## Tuning the minimum direct gap of CdPbS2 (P3m1) through the pressure

At which pressure does the minimum direct gap of CdPbS2 (P3m1) come to 2.048 eV, within 0.010 eV? This is answered with calculations using r2SCAN in GPAW 26.7.0. The choice is limited to 0, 1, 2, 3 and 4 GPa, because runs were possible only at these settings.

A first run at 0 GPa results in 2.122 eV. With the first run at the limit of the range and its value too high, only the settings on the far side were left to try. 2 GPa came next and gave 2.075 eV. A linear estimate based on the last two runs points to about 3.1 GPa. We therefore run at 3 GPa, the closest available setting, and obtain 2.011 eV. The neighbouring settings 2 GPa and 3 GPa gave results on either side of 2.048 eV, but neither came within the tolerance. The closer of the two was 2 GPa, with 2.075 eV. A straight line between the two results reaches 2.048 eV at about 2.4 GPa.